Let's find which pressure brings the maximum zone-centre phonon frequency without LO shift of Zr (hcp) to 188 cm⁻¹, within 1 cm⁻¹. The calculations use PBEsol in the unnamed code. We can only run the calculation at a fixed set of settings, namely 0, 2, 4 and 6 GPa.

We start at 2 GPa and get 171 cm⁻¹. That's under the target, and a single run doesn't show the direction. So we try 4 GPa, and that gives 180 cm⁻¹. If we draw a straight line through the last two runs, it reaches the target at about 5.8 GPa. The nearest setting we can use is 6 GPa, and that gives 188 cm⁻¹. So the result falls within the tolerance, and the search is finished after three runs.